Finding the strain along [1-100] under uniaxial stress that gives Cd6TeSe2S3 (P31m) a chosen volume per atom

We look for the strain along [1-100] under uniaxial stress at which Cd6TeSe2S3 (P31m) has a volume per atom of 28.574 Å³, within 0.030 Å³, using PBE in VASP 6.6.1. Keep in mind that runs can be done only at -3, -1.5, 0, +1.5 and +3 %.

Starting at 0 %, we get 28.888 Å³.

The current result is too high. We know that stretching a crystal usually gives it more volume, so we move to -3 %, and the value there is 28.583 Å³. This result is close enough to 28.574 Å³, so we stop here.